One of 13 crystals that contain zinc is wanted whose density is 7.5 g/cm³ within 0.2 g/cm³. The density comes from PET-OMat-S runs in UPET, one crystal per run. The mean atomic mass of each candidate, known beforehand, is listed below.

| candidate | structure | mean atomic mass (u) |
|---|---|---|
| ZnCdSe2 | P3m1 | 83.93 |
| Li4MgZnSiGeO8 | Pm | 21.63 |
| ZnCd2Te2S | P3m1 | 96.24 |
| ZnPb2Se3 | Immm | 119.45 |
| MgZn3CdS5 | R3m | 49.32 |
| Zn2GaInO5 | P6_3/mmc | 43.92 |
| Ti4ZnPbC2 | P-6m2 | 61.01 |
| ZnPbSbP | Pmm2 | 106.33 |
| Y3ZnTlAs4 | P-43m | 92.91 |
| MgZn7Se2S6 | P3m1 | 52.02 |
| MgZnSeS | P4/mmm | 50.18 |
| Ba2ZnReO6 | Fm-3m | 62.22 |
| CaZn2Sb2 | P-3m1 | 82.87 |

Guide for the choice: in earlier results for crystals that contain zinc, the density was mostly higher where the mean atomic mass was higher. Starting with MgZnSeS, the density comes out at 4.4 g/cm³. Below the target. Next is ZnPb2Se3, whose mean atomic mass is higher at 119.45 u, with a result of 7.5 g/cm³. The crystal fits the target 7.5 g/cm³. The search is finished.